The question is which of 10 crystals of space group Cm reaches a mean nearest-neighbour distance of 2.376 Å, within 0.009 Å. We answer it by calculating one candidate after the other with PBE+D3(BJ) in GPAW 26.7.0. The table below lists the mean atomic mass of each candidate, which is already known.

\begin{tabular}{lr}
\hline
candidate & mean atomic mass (u) \\
\hline
TaMoS4 & 67.52 \\
Ga4SeS3 & 56.76 \\
NbWSe2S2 & 83.13 \\
Ga3Se2S & 66.53 \\
GeSnSb4Se8 & 93.58 \\
W3TeS5 & 93.27 \\
NbWS4 & 67.50 \\
GaIn2Se3 & 89.38 \\
Se3S5 & 49.65 \\
In4Se3S & 91.03 \\
\hline
\end{tabular}

For crystals of space group Cm, earlier results suggest that mean atomic mass and mean nearest-neighbour distance mostly rise together. A candidate with a higher mean atomic mass is therefore likely to have a larger mean nearest-neighbour distance, and we choose accordingly.

The first candidate is GeSnSb4Se8, and its mean nearest-neighbour distance comes out as 2.780 Å. Too high, then, and so the next candidate should have a lower mean atomic mass. We take Ga4SeS3 (56.76 u) and find 2.376 Å. This is the crystal we were looking for, and the search ends here after two runs.